We look for the share of P replaced by C that brings the lattice parameter b of WP2 (Cmc2_1) to 10.9797 Å within 0.0100 Å, using r2SCAN in the unnamed plane-wave code. Only 0, 4.17, 6.25 and 12.5 % are available as settings for the runs.

We begin with 6.25 %. The result is 11.0671 Å. This exceeds the target, and one point cannot tell the direction. A second run at 4.17 % gives 11.1046 Å. The linear estimate from the last two runs points to about 11.1 %. We run at 12.5 %, the closest available setting, and obtain 10.9748 Å. We accept this result, since it falls within the tolerance around the target 10.9797 Å. The search ends after three runs.